The biaxial strain in the (010) plane at which the volume per atom of Zn6Cd2SeS7 (Cm) reaches 21.10 Å³, within 0.03 Å³, is sought by calculations with PBEsol in VASP. Calculations are available for -0.75, 0, +0.75 and +1.5 % only.

A first run at 0 % gives 20.95 Å³. So far the value is too low. +0.75 % is tried next, since stretching a crystal usually gives it more volume. It gives 21.12 Å³.

This result lies within the tolerance, so no further runs are made. An interpolation between the runs gives about +0.662 % as the setting for exactly 21.10 Å³.